Which of 13 crystals of four elements comes to a band gap of 6.140 eV, within 0.300 eV, was determined through successive HSE06@PBE calculations in GPAW 26.7.0, one candidate per run. The atomic positions and cell shapes had been optimized beforehand with PBEsol.

The mean atomic mass of each candidate is already known and is listed in the following table.

```
candidate   structure  mean atomic mass (u)
Ba3HfSn2O9     P4/mmm                 64.79
ZnCd3Te2S2       Cmm2                 90.24
Al6GaInAs8       Imm2                 59.11
Zn2Cd4SeS5       P3m1                 68.31
RbLiMgF4       P4/mmm                 27.53
ZnAgPS4           I-4                 47.49
Ca2ZrSnO6      P4/mmm                 38.61
MgCdSeS          Pmm2                 61.94
Na2MgZnAs2      P-4m2                 47.58
KHf2BiO6         Amm2                 70.11
Cd6TeSe2S3         Cm                 88.02
CsKAs2F12         P-1                 34.36
Ba2NbBiO6        I4/m                 67.25
```

For crystals of four elements, earlier calculations indicate that the band gap is mostly smaller where the mean atomic mass is higher. The search made use of this. For CsKAs2F12, the first crystal calculated, the band gap is 7.843 eV. Since the value exceeds the target, the next candidate is Na2MgZnAs2, whose mean atomic mass is higher at 47.58 u. Its result is 1.314 eV. A straight line through the last two results puts the target at a mean atomic mass of about 37.81 u. Of the remaining candidates, Ca2ZrSnO6 comes closest with 38.61 u, and it gives 4.543 eV. The search ended without a match. Taken together, the results and the rule that guided the search place the sought crystal at a mean atomic mass between 34.36 u and 38.61 u, yet none of the remaining candidates falls within that interval. The closest value obtained was that of Ca2ZrSnO6, at 4.543 eV.